**Which of the films that contain zinc has the wanted minimum direct gap?**

Using PBE calculations in CP2K, one crystal at a time, we look among 8 films that contain zinc for a minimum direct gap of 1.89 eV, within 0.07 eV. For each candidate, the mean nearest-neighbour distance has been calculated before, and we gather these values in the table below.

| candidate | crystal structure | film | mean nearest-neighbour distance (Å) |
|---|---|---|---|
| Sr2ZnWO6(010) | P2_1/c | 11.2 Å | 2.0071 |
| Ba3Zn6As4P2(101) | – | 12 Å, P at the surface | 2.6436 |
| ZnCdSeS(11-20) | P3m1 | 4.1 Å | 2.3661 |
| ZnSnAsP(010) | Cc | 12.3 Å | 2.4568 |
| ZnSe(110) | zinc blende | 12.2 Å | 2.4481 |
| ZnHg2Te3(010) | Imm2 | 13.7 Å | 2.7463 |
| ZnCdTeSe(11-20) | R3m | 8.6 Å | 2.5542 |
| ZnCdSnO4(010) | – | 10 Å, Zn at the surface | 2.0621 |

For films that contain zinc, earlier results indicate that mean nearest-neighbour distance and minimum direct gap mostly run against each other. A larger mean nearest-neighbour distance tends to mean a smaller value of minimum direct gap, and we let this steer the search.

We start with ZnSnAsP(010), for which the calculation gives 0.73 eV. The value lies below the target, so the next candidate should have a smaller mean nearest-neighbour distance. We take ZnCdSnO4(010), with 2.0621 Å, and obtain 0.92 eV. We are below the target and therefore move to a smaller mean nearest-neighbour distance. For Sr2ZnWO6(010), at 2.0071 Å, we find 2.38 eV. Having completed three runs, we can state the outcome of the exercise. The rule of the search, read against the results obtained, requires a mean nearest-neighbour distance between 2.0071 Å and 2.0621 Å if the crystal is to reach 1.89 eV. Since none of the remaining candidates has a mean nearest-neighbour distance in that range, the search stops here without a match, the nearest result being 2.38 eV for Sr2ZnWO6(010).